# Finding the biaxial strain in the (0001) plane for a set band gap in YAlN2 (P3m1)

Runs with r2SCAN in VASP determine the biaxial strain in the (0001) plane at which YAlN2 (P3m1) has a band gap of 2.448 eV, within 0.005 eV. The geometries rest on a prior relaxation with PBEsol, a different method from the one used for the values. Runs are possible at -2.4, -1.6, -0.8 and 0 % only.

Starting at 0 %, the calculation gives 2.377 eV. The first result, from a setting at the end of the range, lies below the target. The remaining settings all lie on one side, and the search picks -0.8 % from them. This run returns 2.413 eV. A straight line through the last two runs reaches the target at about -1.58 %. The nearest available setting is -1.6 %, and it gives 2.449 eV. The value falls within the tolerance of the target, which ends the search.